VW2CN2 (Amm2): density of states near the Fermi level as controlled by thickness of a film with (010) faces

The aim is to find the thickness of a film with (010) faces at which VW2CN2 (Amm2) has a density of states near the Fermi level of 0.614 states/eV per atom (tolerance 0.010 states/eV per atom). Calculations were run with PBEsol in Quantum ESPRESSO 7.5. The available settings are limited to 4.3, 5.7, 7.1 and 8.5 Å.

The first run, at 7.1 Å, gives 0.532 states/eV per atom.

As the result falls short of the target and one run cannot indicate the way to go, a further calculation is done at 4.3 Å, with a result of 0.748 states/eV per atom.

As the target is bracketed by 4.3 Å and 7.1 Å, a calculation at the intermediate setting 5.7 Å follows, giving 0.609 states/eV per atom.

The value is accepted, being within the tolerance, and the search ends.

For reference, the runs are summarised below in the order in which they were performed.

| thickness (Å) | DOS within 0.2 eV of the Fermi level (states/eV per atom) |
|---|---|
| 7.1 | 0.532 |
| 4.3 | 0.748 |
| 5.7 | 0.609 |